**Screening crystals that contain fluorine by Debye temperature**

We calculate the Debye temperature of 11 crystals that contain fluorine one after the other with PBE in CP2K 2026.2, until a value lies within 7.0 K of 457.9 K. Known values of mean atomic mass for all candidates:

| candidate | mean atomic mass (u) |
|---|---|
| SrPbF4 (R-3m) | 61.80 |
| CsSrF3 (cubic perovskite) | 55.50 |
| LaLuF6 (P2/m) | 53.48 |
| NaYF4 (R-3m) | 31.31 |
| NaScF4 (R-3m) | 23.99 |
| BaSrF4 (R-3m) | 50.16 |
| CaPbF4 (R-3m) | 53.88 |
| K2MgZnF6 (Fm-3m) | 28.19 |
| CsKGaAgF6 (F-43m) | 46.36 |
| Cd2SnF6 (Cmmm) | 50.84 |
| NaInF4 (R-3m) | 35.63 |

The search draws on a trend seen earlier for crystals that contain fluorine: a higher mean atomic mass mostly comes with a lower Debye temperature.

1. For CaPbF4, the first candidate, the Debye temperature comes out at 291.6 K.
2. To bring the value up, K2MgZnF6 is chosen for its lower mean atomic mass of 28.19 u. It yields 454.4 K.

The search therefore ends: this is the crystal sought.